One at a time, 16 crystals of four elements are calculated with HSE06 in the unnamed code until one reaches a band gap of 1.8 eV, within 0.2 eV. Structures come from a prior relaxation with r2SCAN.

Known mean atomic masses of the candidates:

| candidate | mean atomic mass (u) |
|---|---|
| KScNb2O6 (P4/mmm) | 37 |
| HfTiPb2O6 (P4/mmm) | 74 |
| HfTi2RuO8 (Pm) | 42 |
| ScIn2Cu3O6 (C2/m) | 47 |
| SiGe3N4O2 (P1) | 33 |
| Ca2SiGeO6 (Fm-3m) | 28 |
| SiGeSn2O8 (Cmmm) | 39 |
| SrMg2AlIn (I4mm) | 56 |
| HfPbBi2O6 (Pmm2) | 90 |
| ZrMo3CN3 (Amm2) | 54 |
| SrCaZr2O6 (Cmmm) | 41 |
| Zr2TaSiC4 (P3m1) | 55 |
| ScGaCu2O4 (P-3m1) | 38 |
| ScInPdPt (F-43m) | 115 |
| AlGaBiAs (P3m1) | 95 |
| KLaTi2O6 (P4/mmm) | 37 |

The choice draws on earlier results for crystals of four elements: there, a higher mean atomic mass usually comes with a smaller band gap.

1. First calculated is HfTiPb2O6: 2.9 eV.
2. Too high, so the search moves to a higher mean atomic mass and takes HfPbBi2O6 (90 u), which yields 2.0 eV.

This crystal fits the target, and no further candidates are needed.